## Which of the crystals that contain zirconium has the wanted density

Here the question is which of 16 crystals that contain zirconium gives a density of 10.4 g/cm³. A deviation of 0.2 g/cm³ is allowed. The density is calculated candidate by candidate, using PBE in SIESTA 5.4.2.

For each candidate, the mean atomic mass is known in advance. It is shown below.

\begin{tabular}{lrr}
\hline
candidate & structure & mean atomic mass (u) \\
\hline
ZrH & P4\_2/mmc & 46.1 \\
ZrTiMn & Imma & 64.7 \\
Zr2Hf2CN3 & C2/m & 74.2 \\
ZrNbCN & I4\_1md & 52.5 \\
ZrB & rock salt & 51.0 \\
ZrSiC2 & P3m1 & 35.8 \\
ZrTaSi2 & Pmmn & 82.1 \\
ZrRuSi & P-62m & 73.5 \\
ZrHfO4 & C2/m & 55.6 \\
ZrSi2GeO8 & I-4m2 & 29.0 \\
CaZrSi2Ge2 & Imm2 & 55.5 \\
Sc2ZrHf5N2 & Amm2 & 110.2 \\
Zr2CO & R-3m & 52.6 \\
ZrHf5Al2N2 & Cm & 106.6 \\
Zr2HfNbN4 & Cmmm & 63.7 \\
Zr4Se3S5 & Cm & 63.5 \\
\hline
\end{tabular}

For crystals that contain zirconium, earlier results link two properties. When the mean atomic mass is higher, the density is mostly higher. The search follows this trend. Start with ZrB. The calculation gives 5.7 g/cm³. The result is below the target. A crystal with a higher mean atomic mass is needed. ZrHf5Al2N2 has a mean atomic mass of 106.6 u, and it gives 10.4 g/cm³. That is close enough to 10.4 g/cm³. So this crystal is the answer. It took two runs.